The aim is to find the biaxial strain in the (001) plane at which Ti2Si3Ge (C2) has a volume per atom of 13.9 Å³, within 0.1 Å³. The volume per atom is calculated with PET-OMat-S in UPET 0.3.1. The available settings are restricted to -4.5, -3, -1.5 and 0 %.

A first calculation at 0 % gives 14.7 Å³.
-3 % is chosen next because the value so far is too high and stretching a crystal usually gives it more volume. It gives 13.9 Å³.
With this result inside the tolerance of the target, the search is complete.